Screening single layers for a set electron affinity

Among 11 single layers, we are looking for one whose electron affinity is 5.71 eV, to within 0.10 eV. Each candidate is calculated in turn with LDA in Quantum ESPRESSO. For the geometry, we relied on structures that had already been relaxed with r2SCAN+D3(BJ).

Earlier calculations provide the band gap of every candidate, as listed here.

```
candidate	band gap (eV)
ZnCdH4O4	2.2
ZrHfS4	1.1
YCl3	4.8
MgI2	3.5
BiClO	2.7
TiZnAs2S8	0.4
ScCl3	3.7
WMoTe2S2	1.3
ZrBrN	1.8
AlSe	1.5
AlHO2	4.3
```

Earlier results show that, for single layers, the electron affinity is mostly smaller where the band gap is larger. This is the rule we use to pick candidates. Our first calculation is for MgI2, with a result of 3.10 eV. The result is below the target. We therefore move to a smaller band gap and try TiZnAs2S8 (0.4 eV), which gives 5.72 eV. This is the crystal we were looking for.